We look for a minimum optical phonon frequency of 52 cm⁻¹, within 2 cm⁻¹, among 10 crystals of space group P3m1. The candidates are calculated one after the other with PET-OMat-S, run in UPET.

Earlier calculations provide a useful starting point. The table lists the volume per atom of every candidate.

| candidate | volume per atom (Å³) |
|---|---|
| BeCdTeSe | 26.214 |
| Hf4TiNbN6 | 11.242 |
| Ga4In2Sb3As3 | 28.889 |
| Ga6PN5 | 13.007 |
| Ti4WCN4 | 10.086 |
| Cd2TeSe | 33.062 |
| InAuPdSb | 22.164 |
| AuPdSn2 | 22.178 |
| InCuAgPd | 17.251 |
| NbCrN2 | 12.037 |

Earlier results for crystals of space group P3m1 show that those with a larger volume per atom mostly have a lower minimum optical phonon frequency. We use this to guide the choice. First in line is Cd2TeSe. The calculated minimum optical phonon frequency is 32 cm⁻¹. Too low. To bring the value up, we move to a smaller volume per atom. The next candidate is BeCdTeSe with 26.214 Å³, and it gives 53 cm⁻¹. That value is near enough to the target, and we stop here with this crystal.